**AlAgSe2 (I-42d) and share of Se replaced by S: a step-by-step search for a wanted volume per atom**

In this example we want to find the share of Se replaced by S at which the volume per atom of AlAgSe2 (I-42d) comes to 23.136 Å³, within 0.200 Å³. We answer this with calculations using HSE06 in the unnamed code. Only 0, 25, 50, 75 and 100 % are available as settings for the runs, and any answer must be chosen from among them.

To get started, we calculate at 0 % and obtain 24.801 Å³. Since the first run sat at the edge of the available settings and its value was too high, all remaining candidates lie on one side. Of these, 50 % comes next, and it gives 23.025 Å³. That result is close enough to the target, 23.136 Å³, and the search ends after two runs.